Picking one of the crystals that contain indium by its band gap

Our candidates are 12 crystals that contain indium. The goal is a band gap of 0.811 eV, within 0.060 eV. Each calculation uses PBEsol in the unnamed code and covers one crystal. From earlier calculations, each candidate has a known mean nearest-neighbour distance. The table collects them.

```
candidate          mean nearest-neighbour distance (Å)
Ti2InAg (P4mm)                                   2.807
In2S3 (C2/m)                                     2.485
AlInP2 (R3m)                                     2.407
GaInP2 (Pmn2_1)                                  2.396
InB2N3 (Cmc2_1)                                  1.666
RbIn2Au4 (I4/mcm)                                2.844
Al2InAs3 (P3m1)                                  2.479
GaIn3Te2S4 (Cm)                                  2.445
ScInO3 (R-3)                                     2.072
Y3InO (Pm-3m)                                    2.555
In2Co2Au (P3m1)                                  2.554
In5As2P2N (R3m)                                  2.450
```

Earlier results for crystals that contain indium show that those with a larger mean nearest-neighbour distance mostly have a smaller band gap. We use this to guide the choice.

1. First candidate: In2S3. Its band gap is 0.420 eV.
2. We are below the target. So we look for a smaller mean nearest-neighbour distance. GaInP2, at 2.396 Å, gives 0.977 eV.
3. Draw a straight line through the last two results. It reaches the target near a mean nearest-neighbour distance of 2.423 Å. The closest remaining candidate is AlInP2 (2.407 Å), and it gives 1.271 eV.
4. The result for AlInP2 moved away from the target. That goes against the rule of thumb. So the mean nearest-neighbour distance is not all that counts. The search goes on. We are above the target. So we look for a larger mean nearest-neighbour distance. Al2InAs3, at 2.479 Å, gives 0.796 eV.

So the search ends here, after four runs. This is the crystal we wanted.